Which of the films with (11-20) faces has the ionisation energy we want

We're looking through 13 films with (11-20) faces for an ionisation energy of 5.62 eV, with a tolerance of 0.04 eV. The ionisation energy of each candidate is calculated with PBE+D3(BJ) in SIESTA 5.4.2 as we go. Just so it's clear where the structures come from, they had been relaxed with PBEsol beforehand, not with the method used for these values. From earlier calculations we already know the band gap of each candidate:

```
candidate,crystal structure,film,band gap (eV)
GaInN2(11-20),P3m1,10.1 Å,0.9
Al4Ga2Sb3P3(11-20),–,"9 Å, P at the surface",0.7
Ga2InP3(11-20),P3m1,7.9 Å,1.3
Al4Ga2Sb3As3(11-20),–,"9 Å, As at the surface",0.9
Cd2AsBr(11-20),P3m1,6.7 Å,1.3
Al2GaSb3(11-20),–,"9 Å, Sb at the surface",0.7
GaN(11-20),R-3m,6.3 Å,0.7
Na3I2Br(11-20),P-6m2,6.5 Å,3.8
Be2CdHgS4(11-20),P3m1,7.5 Å,2.1
GaInSb2(11-20),P3m1,8.9 Å,1.0
Al5Sb4As(11-20),R3m,4.3 Å,1.5
GaAlAs2(11-20),P3m1,12.0 Å,1.2
Mg3ZnSe4(11-20),R-3m,9.6 Å,0.8
```

So for films with (11-20) faces, earlier results say the band gap and the ionisation energy mostly rise together. A larger band gap tends to mean a higher ionisation energy, and we pick on that basis. The search opens with GaInSb2(11-20), with an ionisation energy of 4.63 eV. This undershoots. The search turns to Na3I2Br(11-20), whose band gap is larger at 3.8 eV. The result is 5.60 eV. So the search ends at Na3I2Br(11-20), with 5.60 eV, after two runs.